Among 16 crystals that contain oxygen, we seek one whose volume per atom is 16.73 Å³, to within 0.30 Å³. Runs in VASP with r2SCAN give the volume per atom candidate by candidate.

The following list shows the mean atomic mass, known for all candidates.

\begin{tabular}{lr}
\hline
candidate & mean atomic mass (u) \\
\hline
Ba2TiPbO6 (P4mm) & 62.57 \\
MgCuO2 (P4/mmm) & 29.96 \\
YBi2ClO4 (P4/mmm) & 75.79 \\
Ba2TiVO6 (P4/mmm) & 46.95 \\
SrBeO2 (Cmcm) & 32.16 \\
Sr2LaTiO6 (Fm-3m) & 45.80 \\
MgHfAl2O6 (R32) & 35.28 \\
In2Cd3SnO8 (Cm) & 58.11 \\
Sr3Cu2O5 (Immm) & 46.99 \\
Ca6SiGeO2 (Fm-3m) & 37.32 \\
SrCo3O4 (P4/mmm) & 41.05 \\
LaZnO2 (P4/mmm) & 59.07 \\
Mg2Zn3CdO6 (Cm) & 37.76 \\
Ag3AsO3 (R3c) & 63.79 \\
W3SiO8 (Immm) & 58.97 \\
AlSn2BiO6 (Fm-3m) & 56.94 \\
\hline
\end{tabular}

Earlier results for crystals that contain oxygen show a trend: the mean atomic masses and volumes per atom mostly rise together. This trend steers the choice of the next candidate.

We start with AlSn2BiO6. Its volume per atom comes out as 12.60 Å³. The result falls short of the target. We move to a higher mean atomic mass and pick YBi2ClO4 (75.79 u), which gives 16.75 Å³. The value falls within the tolerance, which makes this the crystal the search looks for.